To find the share of Ge replaced by Si for which the mean nearest-neighbour distance of BeGeAsP (Pm) is 2.250 Å (within 0.002 Å), I ran a series of PBE calculations in GPAW. Only 0, 25, 50 and 75 % can be used as settings.

At 0 %, the first calculation yields 2.265 Å.

First run: an extreme setting, and the value is too high. There is nothing further out in that direction, so the search moves the other way. 50 % gives 2.246 Å.

With the target between the values at 0 % and 50 %, I chose 25 %, which lies between these settings, and obtained 2.256 Å.

No available setting meets the tolerance. The target of 2.250 Å lies between the results for 25 % and 50 %, which are neighbouring settings, but neither is close enough. The closer of the two is 50 %, with 2.246 Å. A straight line between the two results reaches the target at about 40 %.